The question here is which pressure brings the lattice parameter c of TiTaSi2 (Pm) to 7.088 Å, with a tolerance of 0.005 Å. The runs were done with PBE in the unnamed plane-wave code. Runs are possible only at the following settings: 0, 2.5, 5 and 7.5 GPa.

Our first run is at 2.5 GPa. It yields 7.123 Å.
Because pressure usually shortens the lattice parameters, a value that is too high calls for 7.5 GPa next. This run gives 7.060 Å.
A linear estimate from the last two runs puts the target near 5.3 GPa. We run at 5 GPa, the closest setting available, and get 7.091 Å.
This meets the target of 7.088 Å within the tolerance, so no further runs are needed. In total the search took three runs.